Out of 12 crystals of space group R3m, we want the one with a minimum direct gap of 2.5 eV within 0.1 eV. The minimum direct gap comes from PBE calculations in the unnamed plane-wave code, done candidate by candidate.

Earlier calculations give the volume per atom for each candidate, as listed below.

| candidate | volume per atom (Å³) |
|---|---|
| Ga4InP5 | 21.951 |
| Si2GeN4 | 9.014 |
| Al3In2Sb5 | 32.549 |
| CdZnS2 | 23.004 |
| NbAu3Se3S | 28.120 |
| SrZrO3 | 14.598 |
| AlInCdO4 | 12.656 |
| Zn2Cd2Te3Se | 31.197 |
| YSc2AlN4 | 11.530 |
| Cd5SeS4 | 26.732 |
| Mg4Se3S | 25.938 |
| Zn5Te2S3 | 23.751 |

A useful guide for crystals of space group R3m: in earlier results, a larger volume per atom mostly came with a smaller minimum direct gap. We choose candidates with this in mind.

For Ga4InP5, the first candidate, the minimum direct gap is 0.9 eV. The result is below the target. We move to a smaller volume per atom and pick YSc2AlN4 (11.530 Å³), which gives 1.4 eV. Below target, so we go to Si2GeN4, whose volume per atom is smaller at 9.014 Å³. Result: 2.6 eV. The result lies within the tolerance, so this crystal is the one we wanted.